Here I determine the biaxial strain in the (001) plane at which HfSiO4 (I4_1/amd) reaches a band gap of 5.957 eV, within 0.020 eV, by calculation with MGGAC in VASP 6.6.1. I did not relax the structures again, as this had been done beforehand with r2SCAN. The settings available to me are 0, +1, +2 and +3 %, and nothing in between.

The first run, at +1 %, gives 6.049 eV. The value is above the target. To learn which direction lowers it, I run a second point at +3 % and get 5.838 eV. A straight line through the last two runs reaches the target at about +1.9 %. The nearest available setting is +2 %, which gives 5.944 eV. That is close enough to the target of 5.957 eV, and I stop.